At which pressure does the volume per atom of HfAlPd2 (Heusler) reach 14.7 Å³, within 0.1 Å³? Calculations with PET-OMAD-S in UPET 0.3.1 answer this. Calculations can be done at 0, 4, 8 and 16 GPa and at no other setting.

The search begins at 0 GPa, with a result of 16.0 Å³.

It is known that pressure lowers the volume per atom. With the current value too high, the search continues at 4 GPa, which yields 15.6 Å³.

A linear estimate from the last two runs puts the target at about 13.0 GPa. The nearest available setting, 16 GPa, gives 14.7 Å³.

This agrees with 14.7 Å³ to within the tolerance, and the search is complete.

The runs discussed so far appear in the table below, in chronological order.

```
pressure (GPa),volume per atom (Å³)
0,16.0
4,15.6
16,14.7
```